This entry searches 12 crystals that contain lead for a shear modulus of 38.2 GPa, allowing a deviation of 1.0 GPa. Each candidate is calculated separately with PBE in VASP 6.6.1.

Earlier calculations provide the mean nearest-neighbour distance for every candidate. These values are given in the following table.

```
candidate,structure,mean nearest-neighbour distance (Å)
ZrTiPb2O6,Cm,2.03
BaPb3Se4,Pm-3m,3.17
Pb5Se4S,Immm,3.07
SnPbTeS,P4/mmm,3.11
Zn2PbN2,P-3m1,2.24
Mg3SnPb2Se6,C2/m,2.86
Ca6SnPbO2,Fm-3m,2.63
CdPbSe2,R-3m,2.94
Mg2Pb,antifluorite,2.99
Si7Pb,I-42m,2.40
Ca4SnPbO8,P2/m,2.22
La2SnPbO6,R-3,2.21
```

The selection is guided by a trend found earlier for crystals that contain lead: those with a larger mean nearest-neighbour distance tend to have a lower shear modulus.

The first calculation concerns CdPbSe2, and the result is 21.5 GPa. This is too low, so a crystal with a smaller mean nearest-neighbour distance is taken next: Si7Pb, whose mean nearest-neighbour distance is 2.40 Å. It gives 50.7 GPa. On a linear estimate from the two most recent results, the target corresponds to a mean nearest-neighbour distance near 2.63 Å. The closest remaining candidate is Ca6SnPbO2, at 2.63 Å. Its result is 44.2 GPa. A straight line through the last two results places the target at a mean nearest-neighbour distance of about 2.84 Å. Of the remaining candidates, Mg3SnPb2Se6 comes nearest (2.86 Å), and it gives 28.3 GPa. The search is concluded with a negative result. According to the results so far and the rule applied, the mean nearest-neighbour distance of the sought crystal ought to lie in the interval from 2.63 Å to 2.86 Å. Every untried candidate lies outside it. The closest value recorded is 44.2 GPa, for Ca6SnPbO2.